We search 8 crystals of space group Im-3m for one with a transverse speed of sound of 2.661 km/s to within 0.080 km/s. Candidates are calculated one after another using PET-OMAD-S in UPET.

The table below lists the mean nearest-neighbour distance of the candidates, as obtained in earlier calculations.

| candidate | mean nearest-neighbour distance (Å) |
|---|---|
| LiSc3Pd4 | 2.78 |
| Cd7Pt3 | 2.75 |
| Al3Ru4Si | 2.56 |
| AgTe3 | 3.01 |
| AlRu4Si3 | 2.53 |
| ScTi3Ru4 | 2.66 |
| ScZr3Ru4 | 2.78 |
| Li3ScPd4 | 2.63 |

Among crystals of space group Im-3m, a larger mean nearest-neighbour distance has mostly gone together with a lower transverse speed of sound in earlier results, and the choice of candidates is guided by this.

A first calculation for Cd7Pt3 yields 1.228 km/s. Since the result is too low, the next candidate should have a smaller mean nearest-neighbour distance. We choose Al3Ru4Si, with 2.56 Å, and obtain 3.658 km/s. A straight line through the last two results puts the target at a mean nearest-neighbour distance of about 2.64 Å. Of the crystals left, Li3ScPd4 comes nearest, with 2.63 Å, and gives 2.129 km/s. The search ends here without a match for the target of 2.661 km/s. The results obtained so far, read alongside the guiding rule, indicate that the wanted crystal should have a mean nearest-neighbour distance between 2.56 Å and 2.63 Å. No candidate that remains untried has a mean nearest-neighbour distance in this interval. Of the crystals computed, Li3ScPd4 came closest, with a value of 2.129 km/s.